## Which of the films with (11-20) faces has the wanted surface energy?

Task: which of 12 films with (11-20) faces has a surface energy of 2.0 J/m², within 0.1 J/m²? We calculate the surface energy with PBE in SIESTA, one candidate at a time.

The table below shows the mean nearest-neighbour distance for each candidate. These values come from earlier calculations.

| candidate | crystal structure | film | mean nearest-neighbour distance (Å) |
|---|---|---|---|
| Hg2TeSe(11-20) | P3m1 | 4.6 Å | 2.6783 |
| Tl2CO(11-20) | P3m1 | 5.8 Å | 2.2826 |
| AlCoNi(11-20) | P3m1 | 6.5 Å | 2.4036 |
| AlAg(11-20) | R-3m | 7.4 Å | 2.7793 |
| CaMg2Bi2(11-20) | P-3m1 | 7.1 Å | 2.9991 |
| Bi(11-20) | R-3m | 9.2 Å | 3.0869 |
| BeO(11-20) | wurtzite | 10.8 Å | 1.6175 |
| CsNaCl2(11-20) | R-3m | 6.7 Å | 2.9447 |
| FeNi(11-20) | WC type | 3.7 Å | 2.4109 |
| CdS(11-20) | wurtzite | 8.2 Å | 2.5125 |
| CoNiSi2Ge2(11-20) | R3m | 7.8 Å | 2.3764 |
| YScO3(11-20) | P3m1 | 5.3 Å | 2.0490 |

Among films with (11-20) faces, the surface energy is mostly lower where the mean nearest-neighbour distance is larger. This is known from earlier results. We choose candidates with it in mind.

First we calculate CdS(11-20). Its surface energy is 0.4 J/m². The value is below the target. So the next crystal should have a smaller mean nearest-neighbour distance. BeO(11-20) has 1.6175 Å, and it gives 1.9 J/m². This is the crystal we were looking for.